### Searching crystals of space group P-6m2 that contain sulfur for a given elastic constant C12

Target: an elastic constant C12 of 40.9 GPa, within 2.0 GPa. Candidates: 8 crystals of space group P-6m2 that contain sulfur. Each is calculated in turn with PBE in VASP.

Earlier calculations give the formation energy of each candidate:

```
candidate  formation energy (eV/atom)
Sr3Se2S                         -2.03
Ba3Se2S                         -2.00
Al4P2S3                         -0.47
Ni2SeS                          -0.24
TaInS2                          -0.87
AlGaIn2S6                       -0.59
Al4AsPS3                        -0.44
Ca3Se2S                         -1.98
```

For crystals of space group P-6m2 that contain sulfur, earlier results link a higher formation energy to a higher elastic constant C12 in most cases, which helps pick the next candidate.

The first candidate is Ba3Se2S, with an elastic constant C12 of 25.1 GPa.

That is too low, so the next candidate has a higher formation energy: Ca3Se2S, at -1.98 eV/atom. It gives 30.5 GPa.

Below the target. TaInS2 has a higher formation energy, -0.87 eV/atom, and gives 41.3 GPa.

This crystal meets the target of 40.9 GPa, and the search ends after three runs.